Goal: find the biaxial strain in the (0001) plane at which the strain normal to the plane of Si2Ge7Sn (R3m) reaches 0.77 %, within 0.10 %. Calculated with PBE in VASP. We can compute at -2, -1, +1 and +2 % and at no other settings.

Run 1, at +1 %, gives -0.41 %.

Value too low at this point. A crystal that is stretched in a plane usually gets thinner across it, so we try -1 % next. The run gives 0.46 %.

By a straight line through the last two points, the target lies at about -1.7 %. The run at -2 %, the closest setting available, gives 0.95 %.

No setting meets the target. The target of 0.77 % lies between the results for -2 % and -1 %. Neither result is within the tolerance. The closest is -2 %, with 0.95 %. A straight line between the two results reaches 0.77 % at about -1.6 %.